### The density of SiO2 (P6_222) as a function of biaxial strain in the (10-10) plane

A series of non-SCC DFTB calculations in DFTB+ was undertaken to establish the biaxial strain in the (10-10) plane at which the density of SiO2 (P6_222) lies within 0.01 g/cm³ of 2.60 g/cm³. The runs are restricted to -2, -1, 0, +1 and +2 %, and no other settings are available.

The initial run was made at 0 % and produced 2.55 g/cm³. Because stretching a crystal usually lowers its density, a value that is too low indicates which side of the range to pursue. The run at −1 % was chosen on that basis and yields 2.58 g/cm³. A linear estimate from the last two results places the target at about −1.7 %. The run was made at −2 %, the closest setting available, and yielded 2.60 g/cm³. This lies within the tolerance of the target, and the search is concluded after three runs.

For reference, all runs reported so far are summarised in the table below, in order of execution.

| strain (%) | density (g/cm³) |
|---|---|
| 0 | 2.55 |
| −1 | 2.58 |
| −2 | 2.60 |